### Search for the strain along [010] under uniaxial stress that gives ZrHfCN (Pm) a target volume per atom

The question is at which strain along [010] under uniaxial stress the volume per atom of ZrHfCN (Pm) reaches 12.499 Å³, within 0.010 Å³. Calculations with PET-OMat-S in UPET 0.3.1 answer it. Only the settings -1, 0, +1 and +2 % are available for runs.

The first setting is 0 %. It yields 12.364 Å³.

Status: the value is too low. Known relation: stretching a crystal usually gives it more volume. Next setting: +1 %. Result: 12.431 Å³.

Drawing a straight line through the last two runs puts the target at about +2.0 %. The run is made at +2 %, as close as possible. It gives 12.497 Å³.

The tolerance is met. The search concludes with three runs in total.